Task: find the pressure at which the maximum zone-centre phonon frequency without LO shift of Sb2Te2S (R3m) reaches 213.5 cm⁻¹, within 0.8 cm⁻¹. Calculations use PBE+D3(BJ) in the unnamed code. We can run at 0, 1.5, 3 and 6 GPa and at no other setting.

Start at 0 GPa. Result: 209.3 cm⁻¹. The first run used a setting at the end of the range. Its result was too low. Only settings on one side remain. The next run uses 3 GPa. It gives 217.4 cm⁻¹. The last two points, joined by a straight line, hit the target near 1.6 GPa. Next run: 1.5 GPa. Result: 213.1 cm⁻¹. This falls within the tolerance, and the search is done.